This section describes a search among 9 gallium-doped crystals that contain palladium for a change in volume per atom of −0.97 %, within a tolerance of 0.10 %. Each candidate was calculated in turn with r2SCAN as implemented in the unnamed plane-wave code. From earlier calculations, the distance to the site's neighbours of each candidate is known. We list these values here.

```
candidate     crystal structure                      defect  mean distance to neighbours (Å)
Pd2Si                     P-62m  Ga-doped, cell of 27 atoms                            2.644
PdPt3Si4                     Pm  Ga-doped, cell of 32 atoms                            2.656
NiPdSi                    P-62m  Ga-doped, cell of 27 atoms                            2.531
ScPd6Sb                  P4/mmm  Ga-doped, cell of 32 atoms                            2.788
Rb4Ni3Pd3S8                  C2  Ga-doped, cell of 36 atoms                            2.339
Ni3Pd2Pt3Si4                 Pm  Ga-doped, cell of 24 atoms                            2.485
CuPdSi2Ge2                  R3m  Ga-doped, cell of 24 atoms                            2.752
Cs2PdC2                   P-3m1  Ga-doped, cell of 30 atoms                            1.864
InPd3                    I4/mmm  Ga-doped, cell of 32 atoms                            2.781
```

The choice is guided by earlier results for gallium-doped crystals that contain palladium: those with a larger distance to the site's neighbours mostly have a smaller change in volume per atom. We started with Ga-doped NiPdSi, which gives 0.73 %. Since the result is too high, we moved to a larger distance to the site's neighbours and calculated Ga-doped ScPd6Sb (2.788 Å), obtaining −1.12 %. From the last two results, a straight line suggests a distance to the site's neighbours of about 2.767 Å. The nearest candidate still available is Ga-doped InPd3, with 2.781 Å, and its result is −0.99 %. This crystal satisfies the target of −0.97 %, which ends the search.